MoSe2 (P6_3/mmc): finding the right number of layers for a target electron affinity

We want the electron affinity of MoSe2 (P6_3/mmc) at 4.32 eV, within 0.02 eV, and need the number of layers that gets us there. Method: optB88-vdW, program: Quantum ESPRESSO 7.5. Structures come from an earlier relaxation with PBE+D3(BJ). The available settings are limited to 1, 2, 3 and 4 layers, and the answer must be sought among these.

Starting point 2 layers, result 4.22 eV. That is too low, and one run doesn't show which way to go, so we tried 1 layer next. It gives 4.01 eV. Wrong direction. We switched to 3 layers on the other side and got 4.31 eV. That is within the tolerance, so the search stops here after three runs.